To find where the lattice parameter c of ScAu (CsCl type) comes to 5.7615 Å, within 0.0080 Å, we vary the share of Au replaced by Pt and calculate each setting with AM05 in SIESTA. Only the settings 0, 33.3, 66.7 and 100 % are available for calculation.

The first run, at 66.7 %, gives 5.7217 Å.

That is too low, and one run does not show which way to go, so we try 33.3 %. It gives 5.7659 Å.

This one is within the tolerance, and the search finishes.

Exactly 5.7615 Å would come, by interpolation between the runs, at about 36.6 %.